## SiGe5 (P3m1): mean nearest-neighbour distance as controlled by pressure

Target: a mean nearest-neighbour distance of 2.4284 Å ± 0.0010 Å for SiGe5 (P3m1). The setting varied is pressure, and each run is a PBEsol calculation in GPAW 26.7.0. The available settings are limited to 0, 0.5, 1 and 1.5 GPa.

Run 1 is at 0 GPa and gives 2.4313 Å. The value so far is too high. Since pressure usually brings the atoms closer together, the next run used 1 GPa, which gave 2.4209 Å. From a linear estimate the target should lie at roughly 0.28 GPa. The run is made at 0.5 GPa, the closest available setting, and returns 2.4260 Å. The search ends without a match. The target of 2.4284 Å lies between the results for 0 GPa and 0.5 GPa, which are neighbours among the available settings, yet both are outside the tolerance. 0.5 GPa comes closest with 2.4260 Å. Interpolating linearly gives roughly 0.27 GPa.